## Which biaxial strain in the (111) plane gives LaAlO3 (cubic perovskite) the minimum optical phonon frequency we want?

Calculations with PBEsol, run in SIESTA, are used here to find the biaxial strain in the (111) plane that brings the minimum optical phonon frequency of LaAlO3 (cubic perovskite) to 149.49 cm⁻¹ within 2.00 cm⁻¹. Here the choice is restricted: a run can be set up at 0, +1.5, +3 and +4.5 %, but nowhere else.

A first calculation is made at +3 %. It returns 99.35 cm⁻¹.
Since the result falls short and one run cannot tell the direction, another run at +4.5 % is made. The result is 77.98 cm⁻¹.
A straight line through the last two runs reaches the target at about -0.5 %. The nearest available setting is 0 %, which gives 153.85 cm⁻¹.
The runs at 0 % and +3 % enclose the target, so the search moves to +1.5 %, between them, where the value is 144.93 cm⁻¹.
Here the search comes up empty. Results for the neighbouring settings 0 % and +1.5 % enclose the target of 149.49 cm⁻¹, but both miss the tolerance. Closest is 0 %, at 153.85 cm⁻¹, and a straight line between the two results meets the target near +0.7 %.